## Adjusting biaxial strain in the (001) plane to set the strain normal to the plane of AlGa5As6 (Cm)

The aim is to find the biaxial strain in the (001) plane at which the strain normal to the plane of AlGa5As6 (Cm) equals -0.351 % to within 0.070 %. Calculations were performed with PBE in GPAW. Calculations are available only at -1.5, -0.75, +0.75 and +1.5 %.

The initial calculation at +1.5 % yields -0.683 %. The result is too low. The side of the next step is fixed by the fact that a crystal that is stretched in a plane usually gets thinner across it, and the run at +0.75 % gave -0.344 %.

This value lies within the tolerance of the target, and the search stops here. The setting that would give exactly -0.351 %, interpolated between the runs, is about +0.765 %.